# Which share of Pt replaced by Rh gives Pt (fcc) the wanted Young's modulus

Question: at which share of Pt replaced by Rh does the Young's modulus of Pt (fcc) reach 334.5 GPa, within 20.0 GPa? Answered by calculations with PET-OMAD-S in UPET 0.3.1. Settings that can be run are limited to 0, 25, 50, 75 and 100 %.

The first calculation, at 0 %, yields 113.3 GPa.
The starting setting was the end of the available range, and its value was too low. The search can move in one direction only. Next: 25 %, giving 231.1 GPa.
The last two runs, joined by a straight line, put the target near 47 %. At 50 %, the nearest setting, the result is 331.2 GPa.
The target was 334.5 GPa, and this result is within tolerance. Done.